Exercise: search 9 crystals that contain aluminium for a density of states near the Fermi level of 0.395 states/eV per atom. The tolerance is 0.006 states/eV per atom. We calculate one candidate at a time with rVV10 in the unnamed code.

Earlier calculations give the mean nearest-neighbour distance of each candidate. The table below lists these values.

<table>
<tr><th>candidate</th><th>structure</th><th>mean nearest-neighbour distance (Å)</th></tr>
<tr><td>AlCu</td><td>NiAs type</td><td>2.5218</td></tr>
<tr><td>AlNiCu2</td><td>F-43m</td><td>2.5125</td></tr>
<tr><td>Al2InP3</td><td>P3m1</td><td>2.5659</td></tr>
<tr><td>Al2Ru</td><td>CdI2 type</td><td>2.5782</td></tr>
<tr><td>AlGaSbN</td><td>R3m</td><td>2.1319</td></tr>
<tr><td>AlBAs2</td><td>P3m1</td><td>2.2422</td></tr>
<tr><td>AlGaSbN</td><td>P3m1</td><td>2.1321</td></tr>
<tr><td>Al2Ni</td><td>CdI2 type</td><td>2.4866</td></tr>
<tr><td>AlBP2</td><td>P3m1</td><td>2.1261</td></tr>
</table>

Among crystals that contain aluminium, a larger mean nearest-neighbour distance mostly goes with a higher density of states near the Fermi level. This is known from earlier results. It helps us choose the next candidate.

We start with Al2Ru. The calculation gives 0.628 states/eV per atom.

That value is too high. A smaller mean nearest-neighbour distance should help, so we try AlGaSbN (P3m1) (2.1321 Å). The result is 0.284 states/eV per atom.

We draw a straight line through the last two results. It reaches the target near a mean nearest-neighbour distance of 2.2760 Å. The closest candidate left is AlBAs2 (2.2422 Å), which gives 0.314 states/eV per atom.

The linear estimate gives a mean nearest-neighbour distance of 2.5395 Å. The best match left is AlCu, at 2.5218 Å. The calculation gives 0.395 states/eV per atom.

The value matches the target within the tolerance. This crystal is the one sought, found after four runs.